### Minimum direct gap of Sr3Hf2SnO9 (P-3m1) as a function of biaxial strain in the (0001) plane

Goal: find the biaxial strain in the (0001) plane at which the minimum direct gap of Sr3Hf2SnO9 (P-3m1) equals 4.42 eV to within 0.02 eV. Method: PBEsol calculations in VASP. The available settings are -1.6, -0.8, 0, +0.8 and +1.6 %. Values between them cannot be run.

The first run, at -0.8 %, gives 4.57 eV. This is too high. One run does not show which direction to go, so a second run is made at +0.8 %. It gives 4.41 eV. The value is close enough to the target of 4.42 eV, so no further run is needed. Interpolated between the runs, the setting that gives exactly 4.42 eV is about +0.700 %.